The aim was to find the pressure at which the mean nearest-neighbour distance of CsI (CsCl type) reached 3.874 Å, within 0.010 Å. Calculations with r2SCAN in VASP were used to answer this. Only the settings 0, 1.5, 3 and 4.5 GPa were available for the runs.

At 3 GPa, the first run gave 3.786 Å. At this point the result was too low. It is known that pressure usually brings the atoms closer together. The search therefore moved to 0 GPa, which gave 3.996 Å.

The last two runs, joined by a straight line, pointed to about 1.7 GPa. At 1.5 GPa, the closest available setting, the result was 3.870 Å. This value was accepted as within the tolerance, which ended the search.